### The density of crystals of space group Pm and the search for a match

Among 12 crystals of space group Pm, we seek one whose density is 7.9 g/cm³, within 0.2 g/cm³. Calculations with WC in SIESTA check the candidates one at a time. Here are the candidates with their mean atomic mass, which is already known.

```
candidate    mean atomic mass (u)
Al4AsP3                     34.47
SiGePb4C2                  119.19
ZnAl6SiN8                   22.96
ZnIn6SiN8                   55.90
Ta3VO10                     53.84
Ta2NbAsC2                   92.29
TiV2WO8                     38.47
Si3Ge3N8                    29.59
ZnGa6SiN8                   38.99
Ta2W2Te6SeS                133.85
ZnCd3Se2S2                  78.08
ScVSiGe                     49.15
```

Earlier results for crystals of space group Pm show a pattern. Those with a higher mean atomic mass mostly have a higher density. This guides the choice of the next candidate. The search begins with Ta2W2Te6SeS. The calculation gives 9.2 g/cm³. That is too high. So the next crystal should have a lower mean atomic mass. We pick SiGePb4C2, with 119.19 u. It gives 7.9 g/cm³. So the search has found its crystal. It took two runs.